Finding the thickness of a film with (100) faces that gives GeO2 (rutile) the wanted ionisation energy

We look for the thickness of a film with (100) faces that gives GeO2 (rutile) an ionisation energy of 9.81 eV, within 0.01 eV. Each run is an HSE06@PBE calculation in GPAW 26.7.0. The crystal structures were relaxed beforehand with another method, r2SCAN. Only the settings 4.4, 6.6, 8.9 and 11.1 Å can be used for the runs.

First we calculate at 8.9 Å. This gives 9.79 eV. The value is too low. We do not yet know the direction. A second run at 11.1 Å gives 9.73 eV. The result moved away from the target. So we turn around and run at 4.4 Å. The result is 9.98 eV. Between 4.4 Å and 8.9 Å the target must be crossed. So the next run is at 6.6 Å. This gives 9.82 eV. This lies within the tolerance. The search took four runs.